This search uses PBE+D3(BJ) in GPAW 26.7.0 to find the thickness of a film with (11-20) faces at which GaAlAs2 (R3m) reaches a band gap of 0.746 eV within 0.010 eV. Keep in mind that a different method, PBEsol, was used to relax the crystal structures before these calculations were done. The calculations can only be run at the following settings: 6, 10, 14 and 18 Å.

Our first calculation is at 14 Å. The result is 0.781 eV.

The result lies above the target, but from a single run the right direction is unknown. A run at 6 Å gives 0.234 eV.

With the target between the values found at 6 Å and 14 Å, 10 Å is a sensible next choice, as it lies between them. It yields 0.745 eV.

This meets the target within the tolerance, and the search stops here. All together, three runs were made.